Among 15 crystals that contain scandium, we looked for one with an effective hole mass of 1.395 mₑ, allowing 0.070 mₑ, and evaluated the candidates one by one with PBEsol in CP2K 2026.2. All structures were relaxed with PBE before these calculations. The band gap of every candidate is available from earlier calculations and is collected here.

\begin{tabular}{lrr}
\hline
candidate & structure & band gap (eV) \\
\hline
YSc2In2N5 & R3m & 0.67 \\
YSc2InN4 & R3m & 0.69 \\
ScTi2TaO8 & I-4 & 2.79 \\
ScAlB2N4 & P-42m & 2.01 \\
Sc3In2N5 & R-3m & 1.13 \\
Sc2GaInO6 & P-3m1 & 1.88 \\
YSc3Al2N6 & C2 & 0.43 \\
ScNbO4 & Cmmm & 2.02 \\
ScInSi2O7 & C2 & 3.31 \\
ScGaInN3 & C2/m & 1.67 \\
Y2Sc3GaN6 & Cm & 0.36 \\
ScAlBi2O6 & P4/mmm & 0.60 \\
LaYSc2O6 & R32 & 3.87 \\
LuScTa2O8 & P2 & 3.99 \\
Sc3Al4GaN8 & R-3m & 1.25 \\
\hline
\end{tabular}

The choice is guided by earlier results for crystals that contain scandium, in which a larger band gap mostly came with a larger effective hole mass.

We started with ScNbO4 (Cmmm), which gives 2.058 mₑ. This is too high, so we turned to a crystal with a smaller band gap: YSc2InN4, whose band gap is 0.69 eV, gives 0.406 mₑ. The last two results, taken on a straight line, call for a band gap near 1.49 eV, and the best match remaining, ScGaInN3 with 1.67 eV, gives 0.521 mₑ. The result is under the target, so the next choice was ScAlB2N4, with its larger band gap of 2.01 eV. It gives 1.489 mₑ. A linear estimate from the last two results points to a band gap of about 1.98 eV. Among those left, Sc2GaInO6 (1.88 eV) is closest, with a result of 0.636 mₑ. Taken together, the results so far and the rule guiding the search place the wanted crystal at a band gap between 1.88 eV and 2.01 eV, but none of the remaining untried candidates falls in that range. The closest result was that of ScAlB2N4, at 1.489 mₑ, so the search ends here after five runs without a match.